## Finding the biaxial strain in the (010) plane that gives WMo3N4 (P2/m) a chosen volume per atom

Below, the biaxial strain in the (010) plane is varied for WMo3N4 (P2/m) until its volume per atom lies within 0.02 Å³ of 10.34 Å³. The calculations were done in VASP with r2SCAN. Calculations are available only at the following settings: -1.2, 0, +1.2 and +2.4 %.

A first calculation at 0 % yields 10.03 Å³. We know that stretching a crystal usually gives it more volume. With the value too low, the next run uses +1.2 % and gives 10.19 Å³.

A straight line through the two latest points meets the target at roughly +2.3 %, so the next run is at the nearest available setting, +2.4 %. It yields 10.35 Å³. Since this is within the tolerance, the search is complete.